In this example, runs with PBEsol in VASP 6.6.1 are made at different settings of share of Ag replaced by Zn until the lattice parameter a of AgI (wurtzite) lies within 0.007 Å of 4.579 Å. Only the settings 0, 5.56, 12.5 and 25 % can be computed.

The first run, at 25 %, gives 4.701 Å.

An extreme setting was used first, and the value it produced is above the target. Because no setting lies further out, the search proceeds inward to 12.5 %, which gives 4.582 Å. This agrees with the target of 4.579 Å to within the tolerance, which ends the search after two runs.